One candidate at a time, PBE+D3(BJ) runs in PySCF look for a crystal among 8 crystals that contain chlorine with a band gap of 5.300 eV, within 0.200 eV. The structures were relaxed beforehand with PBEsol, a different method. The table gives the known mean atomic mass for every candidate.

| candidate | mean atomic mass (u) |
|---|---|
| CsKClF (P4/mmm) | 57 |
| KCl (rock salt) | 37 |
| CsAgClF (P4/mmm) | 74 |
| CsRbClF (P4/mmm) | 68 |
| Ag5PS4Cl2 (Amm2) | 64 |
| NaCl (rock salt) | 29 |
| CsCl (rock salt) | 84 |
| AgCl (rock salt) | 72 |

For crystals that contain chlorine, earlier results suggest that the band gap is mostly smaller where the mean atomic mass is higher, so the choice follows the mean atomic mass.

First up is AgCl, at 0.882 eV. The result is too low. Next comes NaCl, whose mean atomic mass is lower (29 u). It gives 5.168 eV. This crystal fits the target, so the search stops here.